# Determination of the share of Pt replaced by Sn giving a set lattice parameter b for Pt2Se3S (single layer)

Target: a lattice parameter b of 6.515 Å within 0.010 Å for Pt2Se3S (single layer). Variable: share of Pt replaced by Sn. Calculations: LDA, SIESTA 5.4.2. Restriction: the setting is limited to 0, 25, 50, 75 and 100 %.

The first run is at 25 % and gives 6.335 Å. Below the target, with no direction known from a single run. Run 2, at 50 %: 6.390 Å. The last step went the right way but not far enough, so 100 %, further on, is next. It gives 6.517 Å. The result lies within the tolerance around the target 6.515 Å. The search stops after three runs. For exactly 6.515 Å, interpolation between runs points to about 99.2 %.